The question is this. At which strain along [0001] under uniaxial stress does the minimum direct gap of Cs3BrCl2 (P-6m2) reach 4.91 eV, within 0.01 eV? We answer it with calculations using rSCAN in Quantum ESPRESSO. A different method, PBEsol, was used to relax the structures first. Runs can only be made at -0.8, 0, +0.8 and +1.6 %.

The first run, at 0 %, gives 4.98 eV. The result is too high, but one point alone does not show the direction. A second run at +0.8 % gives 4.94 eV. From the last two points, a straight line predicts the target at roughly +1.40 %. At +1.6 %, the nearest available setting, we get 4.91 eV. The result lies within the tolerance, so no further runs are needed.

The table below lists every run described above, in the order in which it was made.

| strain (%) | minimum direct gap (eV) |
|---|---|
| 0 | 4.98 |
| 0.8 | 4.94 |
| 1.6 | 4.91 |